Search among films with (11-20) faces for a target surface energy

For 9 films with (11-20) faces, the question is which one has a surface energy of 0.602 J/m² within 0.040 J/m². Runs use PET-OMat-S with UPET, one crystal at a time.

For each candidate, the mean nearest-neighbour distance is known from earlier calculations:

```json
[
  {"candidate": "LiNbO3(11-20)", "crystal structure": "R3c", "film": "10.4 Å", "mean nearest-neighbour distance (Å)": 1.8985},
  {"candidate": "ZnCdHgSe3(11-20)", "crystal structure": "P3m1", "film": "6.4 Å", "mean nearest-neighbour distance (Å)": 2.5429},
  {"candidate": "MgAl2N2(11-20)", "crystal structure": "R-3m", "film": "4.5 Å", "mean nearest-neighbour distance (Å)": 1.8902},
  {"candidate": "Co2PBr(11-20)", "crystal structure": "P-6m2", "film": "9.8 Å", "mean nearest-neighbour distance (Å)": 2.2466},
  {"candidate": "In2SbAs(11-20)", "crystal structure": "P3m1", "film": "9.0 Å", "mean nearest-neighbour distance (Å)": 2.7086},
  {"candidate": "Al2Ga3P4N(11-20)", "crystal structure": "R3m", "film": "5.6 Å", "mean nearest-neighbour distance (Å)": 2.2073},
  {"candidate": "AlInAs2(11-20)", "crystal structure": "R3m", "film": "6.2 Å", "mean nearest-neighbour distance (Å)": 2.5133},
  {"candidate": "CoNi2Si6(11-20)", "crystal structure": "P-3m1", "film": "3.8 Å", "mean nearest-neighbour distance (Å)": 2.2972},
  {"candidate": "AlCuAg2(11-20)", "crystal structure": "P3m1", "film": "7.1 Å", "mean nearest-neighbour distance (Å)": 2.5665}
]
```

Among films with (11-20) faces, a larger mean nearest-neighbour distance has mostly gone with a lower surface energy in earlier results. The choice of the next candidate relies on this, within films with (11-20) faces only.

1. The search begins with Al2Ga3P4N(11-20), whose surface energy comes out at 0.726 J/m².
2. Too high: the search moves to a larger mean nearest-neighbour distance, choosing Co2PBr(11-20) (2.2466 Å). The result is 0.599 J/m².

With this result the crystal meets the target of 0.602 J/m², after two runs in all.